## Identification of a crystal with a prescribed formation energy among crystals of three elements

To identify which of 15 crystals of three elements reaches a formation energy of -2.6877 eV/atom within 0.1000 eV/atom, the formation energy is calculated candidate by candidate with revPBE as implemented in SIESTA 5.4.2.

Each candidate's mean atomic mass, already known, is given in the table below.

\begin{tabular}{lrr}
\hline
candidate & structure & mean atomic mass (u) \\
\hline
Zr3HfO8 & R-3m & 48 \\
GaAlN2 & P3m1 & 31 \\
Ni7IrSi4 & P-3m1 & 60 \\
Cd2SeS & P-6m2 & 84 \\
Hf3SiO8 & Immm & 58 \\
Ti3NbO8 & P2/m & 30 \\
TiSi3O8 & R3m & 22 \\
TaIrO4 & Cmmm & 73 \\
ZrHfN2 & P3m1 & 74 \\
YNbO4 & P2/c & 41 \\
HfNb2O6 & C222 & 51 \\
Ni4Si3Ge & R3 & 49 \\
InAu6Sn & P4/mmm & 177 \\
ScInO3 & cubic perovskite & 42 \\
Cu2PbO2 & C2/c & 73 \\
\hline
\end{tabular}

For crystals of three elements, it is known from earlier results that the formation energy is mostly higher where the mean atomic mass is higher. This relation served as a guide in the search.

1. The first crystal examined is Cu2PbO2, and its formation energy is -0.6024 eV/atom.
2. The value is too high, and TiSi3O8, having a lower mean atomic mass of 22 u, is therefore examined. It gives -2.6574 eV/atom.

The target of -2.6877 eV/atom is reached within the tolerance, and the search was completed after two runs with this crystal.